Search among crystals with the spinel structure for a target volume per atom

Which of 8 crystals with the spinel structure has a volume per atom of 10.71 Å³, within 0.10 Å³? Volume per atom is calculated for one candidate at a time with PW91 in VASP.

Each candidate is listed with its known mean atomic mass.

| candidate | mean atomic mass (u) |
|---|---|
| MnCr2O4 | 31.8 |
| MgSc2O4 | 25.5 |
| VCr2O4 | 31.3 |
| MgIn2O4 | 45.4 |
| In2CdO4 | 58.0 |
| Zn2SnO4 | 44.8 |
| Mg2SnO4 | 33.0 |
| MgAl2O4 | 20.3 |

Among crystals with the spinel structure, a higher mean atomic mass has mostly gone with a larger volume per atom in earlier results, and the search uses this. The first candidate is MgIn2O4. Its volume per atom is 13.22 Å³. Above target. A candidate with a lower mean atomic mass is taken: MgSc2O4, mean atomic mass = 25.5 u, giving 12.20 Å³. Since the value is above the target, MgAl2O4 is chosen for its lower mean atomic mass (20.3 u). Result: 9.70 Å³. No untried candidate has a mean atomic mass in the interval from 20.3 u to 25.5 u, which is where the results so far and the search rule place the wanted crystal. The search therefore ended without finding it. The closest result was 9.70 Å³, obtained for MgAl2O4.